The aim was to find the strain along [1-100] under uniaxial stress at which ZrHfS4 (P-3m1) has an electronic permittivity of 9.71, to within 0.02, using PBE+D3(BJ) calculations in VASP. The available runs are restricted to -2.4, -1.6, -0.8 and 0 %, and intermediate settings were not computed.

We started at -1.6 %, which gives 9.85. As the result is too high and the direction is not yet known, a second run at -2.4 % followed, giving 10.02. The last two runs, joined by a straight line, suggest roughly -0.94 %, and the nearest setting we could use, -0.8 %, yields 9.71. With this the target of 9.71 is met within the tolerance, and the search is complete.